Adjusting strain along [0001] under uniaxial stress to reach a specified uniaxial stress in ZnS (wurtzite)

The aim is to find the strain along [0001] under uniaxial stress at which ZnS (wurtzite) has a uniaxial stress of -1.273 GPa, within 0.100 GPa. Each run is a PBEsol calculation in VASP 6.6.1. The available settings are -1, -0.5, +0.5 and +1 %, and runs at any other setting are not possible.

The first run, at -0.5 %, gives -0.621 GPa. Value too high. The correction follows from the fact that more stretching needs more tensile stress, so -1 % is run next and gives -1.240 GPa. This is within the tolerance, and the search ends after two runs.